Matching a wanted ionisation energy across films with (100) faces

Which of 9 films with (100) faces has an ionisation energy of 5.8 eV, within 0.1 eV? We calculate the ionisation energy for one candidate at a time, with PBE in GPAW 26.7.0. We already know the band gap of every candidate from earlier calculations. Here they are.

| candidate | crystal structure | film | band gap (eV) |
|---|---|---|---|
| SiGe5(100) | Imm2 | 4.0 Å, H-capped | 1.878 |
| Ga3BiAs2(100) | I-4m2 | 8.5 Å | 0.275 |
| HfO2(100) | P4_2/nmc | 21.6 Å | 3.849 |
| SiO2(100) | – | 13 Å, O at the surface | 4.467 |
| AlGa4Sb5(100) | Imm2 | 8.8 Å | 0.647 |
| AlGa2As3(100) | I-4m2 | 6.1 Å | 0.363 |
| SrCdGeTe4(100) | P-42m | 12.6 Å | 0.613 |
| Cs3Na6B3S2O7(100) | – | 9 Å, S at the surface | 1.656 |
| In3SbAsP(100) | Imm2 | 8.9 Å | 0.572 |

For films with (100) faces, earlier results link the two properties: when the band gap is larger, the ionisation energy is mostly higher. We choose candidates with this in mind.

1. The first candidate is SiGe5(100). Its ionisation energy comes out as 5.0 eV.
2. The value falls short. We choose HfO2(100), whose band gap of 3.849 eV is larger. The calculation yields 5.8 eV.

That matches the target of 5.8 eV, and we stop here after two runs.